For Na2MgSe2 (Ibam), we look for the strain along [001] under uniaxial stress that gives a volume per atom of 24.87 Å³ within 0.04 Å³. Each run is a calculation with PBEsol in VASP 6.6.1. Only the settings -2.4, -1.2, 0, +1.2 and +2.4 % can be used in the calculations.

We begin at 0 % and obtain 25.05 Å³. The value obtained so far is too high. Since stretching a crystal usually gives it more volume, the next run uses -2.4 %, which gives 24.70 Å³.

The last two runs suggest, by a linear estimate, a setting of about -1.2 %. The closest one available is -1.2 %, and it yields 24.87 Å³. The result falls within the tolerance, and the search stops after three runs.